At which share of B replaced by Al does the in-plane Young's modulus of BP (single layer) reach 82.2 N/m, within 4.0 N/m? Calculations with PET-OMAD-S+D3(BJ) in UPET 0.3.1 answer this. The possible settings are 0, 25, 50, 75 and 100 %, and no others.

The run at 25 % comes first and gives 98.9 N/m. Since the value is too high and one run leaves the direction open, we test 0 % and get 130.8 N/m. The last step went the wrong way, so the next run is at 50 %, on the other side. It gives 79.8 N/m. The result is within tolerance, which ends the search after three runs.